Search over biaxial strain in the (010) plane for a target volume per atom in HfTiO4 (C2/m)

Objective: a volume per atom of 13.466 Å³ ± 0.020 Å³ for HfTiO4 (C2/m), reached by adjusting the biaxial strain in the (010) plane. Method: PET-OMat-S, run in UPET. Runs can only be made at the following settings: 0, +1, +2 and +3 %.

The first run, at 0 %, gives 13.031 Å³. Status: the value is too low. It is known that stretching a crystal usually gives it more volume. Setting +2 % lies on the side this indicates, and its result is 13.336 Å³. Fitting a straight line to the last two results puts the target near +2.9 %. A run at +3 %, the nearest available setting, yields 13.476 Å³. This is within tolerance of the target, and the search ends.